## Adjusting the mean nearest-neighbour distance of Ge (diamond) by varying the biaxial strain in the (110) plane

The question is at which biaxial strain in the (110) plane the mean nearest-neighbour distance of Ge (diamond) reaches 2.439 Å, within 0.001 Å. Calculations with r2SCAN in VASP 6.6.1 provide the answer. Only the settings -1.5, -1, -0.5 and 0 % can be examined, as the runs are restricted to these values.

At 0 %, the initial run yields 2.457 Å. It is known that stretching a crystal usually moves its atoms apart. As the result so far was too high, the search continued with -0.5 %, yielding 2.448 Å. A linear estimate based on the two most recent runs places the target near -1.00 %, so the next calculation is made at -1 %, the closest available setting. It yields 2.439 Å. That result falls within the tolerance, which brought the search to an end.